## Which of the crystals that contain nitrogen has the wanted mean nearest-neighbour distance?

Here the question is which of 9 crystals that contain nitrogen reaches a mean nearest-neighbour distance of 1.7251 Å, give or take 0.0200 Å. The mean nearest-neighbour distance is computed for one candidate at a time, with PBEsol in Quantum ESPRESSO 7.5. We already have the mean atomic mass for each crystal, as follows.

| candidate | mean atomic mass (u) |
|---|---|
| Sc2BN3 (P3m1) | 23.79 |
| Zr3TiN4 (R-3m) | 47.20 |
| Ti4AlCoN2 (P-6m2) | 38.17 |
| HfMo2N3 (P-3m1) | 68.74 |
| Ta2Nb2N5 (Cm) | 68.64 |
| LiSiNO (Pca2_1) | 16.26 |
| Nb3C2N (P6_322) | 52.79 |
| Si3N4 (Fd-3m) | 20.04 |
| Ga2InN3 (Cmc2_1) | 49.38 |

Among crystals that contain nitrogen, a higher mean atomic mass has mostly gone with a larger mean nearest-neighbour distance in earlier results. This guides which candidate to try next.

The search begins with Ga2InN3, for which the mean nearest-neighbour distance is 1.9825 Å.

The value is too high. Sc2BN3, whose mean atomic mass is lower at 23.79 u, comes next and gives 1.8245 Å.

Since the result is above the target, the next candidate should have a lower mean atomic mass. We choose LiSiNO (16.26 u), which gives 1.7188 Å.

This crystal meets the target within the tolerance, and no further candidates need to be checked.